Among 9 films that contain sulfur, one is to be found whose ionisation energy equals 3.17 eV within a tolerance of 0.05 eV. The candidates are calculated one after another, with PBE in VASP.

The following values of the mean nearest-neighbour distance are available from earlier calculations.

| candidate | crystal structure | film | mean nearest-neighbour distance (Å) |
|---|---|---|---|
| Bi2SO2(101) | I4/mmm | 7.4 Å | 2.301 |
| ZnCdHgS3(010) | Cm | 8.1 Å | 2.384 |
| CdHg2S3(11-20) | P3m1 | 4.2 Å | 2.490 |
| Mg4ZnS5(100) | C2/m | 15.9 Å | 2.460 |
| K2S(111) | antifluorite | 12.9 Å | 3.228 |
| Cd2TeS(110) | – | 9 Å, S at the surface | 2.624 |
| Zn3Cd2S5(11-20) | R3m | 4.0 Å | 2.332 |
| Zn5SeS4(11-20) | R3m | 5.8 Å | 2.314 |
| ZnS(11-20) | R3m | 5.8 Å | 2.294 |

Earlier results for films that contain sulfur show that those with a larger mean nearest-neighbour distance mostly have a lower ionisation energy. This is used to guide the choice of the next candidate. The search is begun with Zn5SeS4(11-20), for which 5.96 eV is obtained. Since the result exceeds the target, the next candidate should have a larger mean nearest-neighbour distance. K2S(111) is chosen (3.228 Å), and 3.20 eV is obtained. This crystal is therefore the one sought, and the search is ended.